Among 9 crystals of space group P3m1, a crystal with a bulk modulus of 237.66 GPa (tolerance 7.00 GPa) was sought. Each candidate was calculated in turn with PBE in VASP. From earlier calculations, the volume per atom was available for every candidate:

```
candidate    volume per atom (Å³)
Mg2Cd2TeSe3                  30.1
AlIn3N4                      14.7
ZrWN                         14.1
Si3Ge                        21.1
Al4GaInSb6                   31.2
AlNiCu                       12.6
TaVC                         12.5
GdLuO3                       13.6
Al2AsP                       22.2
```

For crystals of space group P3m1, earlier results indicated that the bulk modulus was mostly lower where the volume per atom was larger. The search made use of this.

Run one was done for Si3Ge and gave 81.60 GPa.

Since the value fell short of the target, TaVC was chosen for its smaller volume per atom of 12.5 Å³. The result was 233.81 GPa.

The requirement was met, and no further crystals were examined.